Screening crystals that contain manganese by density

Among 15 crystals that contain manganese, we look for one with a density of 3.71 g/cm³, to within 0.40 g/cm³. Candidates are calculated one after another with PBEsol in VASP.

The following table gives the known mean atomic mass for every candidate.

| candidate | mean atomic mass (u) |
|---|---|
| MnGe2 (I4/mcm) | 66.73 |
| CaMnB4C4 (P4/m) | 18.63 |
| Li4Mn4As3P (P4mm) | 41.94 |
| MnPtO3 (R3c) | 59.60 |
| MnFeCo2Pt4 (Pmm2) | 126.12 |
| MnSb (P6_3/mmc) | 88.35 |
| MnNi9PdPt (P4mm) | 73.72 |
| Mn3Ni3Ge2 (R-3m) | 60.77 |
| MnCr3AlGa (P4mm) | 51.27 |
| MnCdTe2 (Pmn2_1) | 105.64 |
| RbKMn2F6 (Fm-3m) | 34.84 |
| MnNi3Pt2 (P4/mmm) | 103.53 |
| MnFe2PtB2 (Cmm2) | 63.89 |
| MnInO3 (R3m) | 43.55 |
| MnSbSe2I (C2/m) | 92.31 |

Guide for the search: in earlier results for crystals that contain manganese, a higher mean atomic mass mostly came with a higher density. The calculation for MnCdTe2, the first candidate, gives 5.44 g/cm³. Too high, so we move to a lower mean atomic mass. For MnSbSe2I, with 92.31 u, the result is 5.94 g/cm³. The result for MnSbSe2I moved away from the target, against the rule of thumb. So the mean atomic mass is not all that counts, and the search goes on. Being too high, this value points to a crystal with a lower mean atomic mass. MnGe2, with 66.73 u, is calculated next and gives 7.86 g/cm³. Against the rule of thumb, MnGe2 moved the value away from the target. The mean atomic mass alone does not decide the outcome. We need a lower mean atomic mass and take RbKMn2F6, with 34.84 u. It returns 3.95 g/cm³. Its value matches the target of 3.71 g/cm³ within the tolerance, so this is the crystal we were looking for.